The search asks which of 9 crystals of the Cu3Au type has a minimum optical phonon frequency of 93.4 cm⁻¹, within 2.0 cm⁻¹. The minimum optical phonon frequency is calculated with PET-OMat-S in UPET, one candidate at a time.

The following table lists the candidates together with their mean nearest-neighbour distance, which earlier calculations had already provided.

\begin{tabular}{lr}
\hline
candidate & mean nearest-neighbour distance (Å) \\
\hline
Cu3Pd & 2.623 \\
NbW3 & 2.891 \\
Ta3Ag & 2.941 \\
ZrCd3 & 3.129 \\
AlPd3 & 2.760 \\
AlMo3 & 2.797 \\
Fe3Pd & 2.634 \\
AlPt3 & 2.770 \\
AlNi3 & 2.514 \\
\hline
\end{tabular}

Among crystals of the Cu3Au type, earlier results indicate that a larger mean nearest-neighbour distance mostly goes with a lower minimum optical phonon frequency, so the search was steered by the mean nearest-neighbour distance of each candidate. A first calculation, for AlNi3, returns 205.3 cm⁻¹. That result is too high, so the next candidate is a crystal with a larger mean nearest-neighbour distance: ZrCd3, whose mean nearest-neighbour distance is 3.129 Å. It gives 93.0 cm⁻¹. This crystal is therefore the one the search was looking for, found after two runs.